### Matching a wanted substitution energy among germanium-doped crystals

Here the aim is to find, among 8 germanium-doped crystals, one with a substitution energy of 0.89 eV, within 0.20 eV. The calculations use HSE06 in the unnamed code and cover one candidate at a time. For each candidate, the change in volume per atom is already known from earlier calculations. The following table gives these values.

<table>
<tr><th>candidate</th><th>crystal structure</th><th>defect</th><th>change in volume (%)</th></tr>
<tr><td>Al2Ru</td><td>I4/mmm</td><td>Ge-doped, cell of 48 atoms</td><td>0.036</td></tr>
<tr><td>Ir</td><td>fcc</td><td>Ge-doped, cell of 27 atoms</td><td>0.091</td></tr>
<tr><td>WSi2</td><td>I4/mmm</td><td>Ge-doped, cell of 27 atoms</td><td>2.109</td></tr>
<tr><td>Nb2C</td><td>CdI2 type</td><td>Ge-doped, cell of 27 atoms</td><td>3.734</td></tr>
<tr><td>TaNb3Al12</td><td>P2/m</td><td>Ge-doped, cell of 32 atoms</td><td>-0.024</td></tr>
<tr><td>V2GaC</td><td>P6_3/mmc</td><td>Ge-doped, cell of 32 atoms</td><td>-0.246</td></tr>
<tr><td>AlB2</td><td>P6/mmm</td><td>Ge-doped, cell of 24 atoms</td><td>2.767</td></tr>
<tr><td>InP</td><td>rock salt</td><td>Ge-doped, cell of 32 atoms</td><td>1.013</td></tr>
</table>

Among germanium-doped crystals, the change in volume per atom and the substitution energy mostly rise together. So a larger change in volume per atom points to a higher substitution energy. This guides the next choice. First, Ge-doped AlB2 is calculated. The result is 2.61 eV. This is too high. So the next candidate should have a smaller change in volume per atom. It is Ge-doped InP, with a change in volume per atom of 1.013 %. It gives 0.82 eV. The value is close enough to 0.89 eV. This crystal is therefore the answer.